### Finding the pressure that gives Al6CoCu4Ir (P2/m) the wanted lattice parameter c

The question is simple to state: what pressure gives Al6CoCu4Ir (P2/m) a lattice parameter c of 6.896 Å, to within 0.010 Å? Calculations with PBEsol in VASP provide the answer. I can only run the calculation at the following settings: 0, 4, 8 and 12 GPa.

A run at 0 GPa comes first, and it yields 7.046 Å. My result is too high at this point. Since pressure usually shortens the lattice parameters, the next setting should be 4 GPa. It gives 6.977 Å. From the last two runs, a straight line suggests about 8.7 GPa. I take 8 GPa, the nearest available setting, which gives 6.916 Å. I am moving the right way but have not arrived yet. The next run, at 12 GPa, gives 6.861 Å. Between the neighbouring settings 8 GPa and 12 GPa the result passes 6.896 Å, but neither of them comes within the tolerance. Of the two, 8 GPa is closer, giving 6.916 Å. If I draw a straight line between them, it meets the target at roughly 9.5 GPa.